# Search for a wanted band gap among crystals that contain magnesium

The goal is a band gap of 8.2 eV, within 0.3 eV, and the candidates are 10 crystals that contain magnesium. Calculations with G0W0@PBEsol in VASP 6.6.1 are done for one candidate at a time. The calculations were performed on crystal structures previously relaxed with r2SCAN.

The following table gives the mean atomic mass of every candidate. These values are known beforehand.

| candidate | mean atomic mass (u) |
|---|---|
| MgHgSe2 (P6_3mc) | 95.7 |
| Mg4AsCl5 (P-62m) | 34.9 |
| MgSe (wurtzite) | 51.6 |
| MgF2 (rutile) | 20.8 |
| MgZn3O4 (P3m1) | 35.6 |
| CaMgC2O6 (R-3) | 18.4 |
| Mg2HgPbSe4 (P3m1) | 96.5 |
| Mg3Be2CdTe6 (Cm) | 80.7 |
| MgZn2CdO4 (Pm) | 41.4 |
| MgAuSb (half-Heusler) | 114.3 |

Earlier results for crystals that contain magnesium show that those with a higher mean atomic mass mostly have a smaller band gap. This guides the choice of candidates.

A first calculation for Mg3Be2CdTe6 gives a band gap of 3.1 eV. The result is below the target. We therefore move to a crystal with a lower mean atomic mass, namely Mg4AsCl5 (34.9 u), which gives 4.4 eV. This is too low, so the next candidate has a lower mean atomic mass: CaMgC2O6, whose mean atomic mass is 18.4 u. It gives 8.3 eV. This is the crystal the search was looking for.